Using the chgnet package at the CHGNet 0.3.0 level, we search for the thickness of a film with (11-20) faces at which Zn2BeTeSe2 (P3m1) attains a mean nearest-neighbour distance of 2.3334 Å, to within 0.0020 Å. The settings considered here are limited to 4, 6, 8 and 9.9 Å.

Starting at 4 Å, we obtain 2.3065 Å. With the extreme setting yielding an insufficient value in the first run, the remaining candidates all lie on a single side. The subsequent calculation at 6 Å returns 2.3257 Å.

Although the last step approached the target, it fell short, so a run further on, at 8 Å, is made. This yields 2.3331 Å. Agreement with 2.3334 Å is thus achieved within the tolerance, concluding the search after three runs.